In this exercise, we search 10 crystals of the Cu3Au type for one with a maximum atomic spin moment of 2.6 μB, to within 0.1 μB. Each candidate is calculated separately with revTPSS in VASP.

The table below lists the volume per atom for each candidate, taken from earlier calculations.

```
candidate  volume per atom (Å³)
Fe3As                    12.145
FeNi3                    10.611
MnCu3                    11.978
Fe3Ge                    11.527
MnAu3                    16.605
GaFe3                    11.693
Fe3Si                    11.030
MnAg3                    16.441
MnPt3                    14.568
Fe3Sn                    13.321
```

For crystals of the Cu3Au type, a larger volume per atom mostly goes with a larger maximum atomic spin moment, according to earlier results. This helps us decide which candidate to try.

1. We start with MnPt3. Its maximum atomic spin moment is 3.7 μB.
2. Too high. Next is Fe3Ge, whose volume per atom is smaller, at 11.527 Å³. Its result is 2.2 μB.
3. From a linear estimate based on the last two runs, the target should lie at a volume per atom near 12.338 Å³. The closest candidate left is Fe3As, with 12.145 Å³. Its result is 2.6 μB.

The result is within the tolerance, and this crystal is the one the search was after.